Search for the pressure that gives Mn3Fe5 (Cmm2) the wanted lattice parameter b

Calculations with PET-OMat-S (UPET) were used to establish which pressure brings the lattice parameter b of Mn3Fe5 (Cmm2) to 3.94 Å, with a tolerance of 0.01 Å. Only the settings 0, 3, 6, 9 and 12 GPa were accessible in the calculations.

The first run, at 0 GPa, gives 3.99 Å. So far the result is too high, and pressure usually shortens the lattice parameters. The search therefore moves to 6 GPa, where the value is 3.94 Å. The result meets the target of 3.94 Å within the tolerance, which ends the search.